Dependence of the lattice parameter a of TiS (WC type) on share of Ti replaced by Hf

The share of Ti replaced by Hf required for the lattice parameter a of TiS (WC type) to reach 3.2851 Å, within a tolerance of 0.0060 Å, is located by a series of r2SCAN runs in VASP. No settings other than 0, 12.5, 50, 75 and 100 % were available for the calculations.

The search is started at 75 %, where 3.3657 Å is obtained.

A value above the target is obtained, so a second point is required to establish the trend. At 50 %, 3.3429 Å results.

The change was in the correct direction yet insufficient. A run further along, at 12.5 %, yields 3.2874 Å.

The tolerance is therefore satisfied, and the search was completed after three runs.